# Screening crystals of space group Pmc2_1 to match a target Young's modulus

In this example we had 11 crystals of space group Pmc2_1 and wanted to find one with a Young's modulus of 165.38 GPa, within 5.00 GPa. We calculated the Young's modulus with PET-OMat-S in UPET, one candidate at a time. The volume per atom of each candidate was already known from earlier calculations. We listed these values in the table below.

```
candidate  volume per atom (Å³)
CoPdGe2                    14.8
TiIrSi2                    14.4
NbPt2Si3                   15.6
SiGeSn2N4                  13.7
VCo4Si                     10.9
TaPt2Si3                   15.6
CuAgP2Se2                  21.6
HfTiPb2N4                  17.3
FeNiGe2                    13.4
ZrPtGe2                    18.3
VPt2Si3                    14.5
```

Among crystals of space group Pmc2_1, a larger volume per atom had mostly gone together with a lower Young's modulus in earlier results. This pattern helped us decide which candidate to try.

We started with ZrPtGe2. Its Young's modulus was 97.50 GPa. This was too low, so next we chose a crystal with a smaller volume per atom: CoPdGe2, whose volume per atom is 14.8 Å³. It gave 143.50 GPa. The last two results defined a straight line, which met the target at a volume per atom of about 13.1 Å³. We chose FeNiGe2 (13.4 Å³) as the closest match and obtained 162.26 GPa. This was the crystal we had been looking for, so the search stopped here.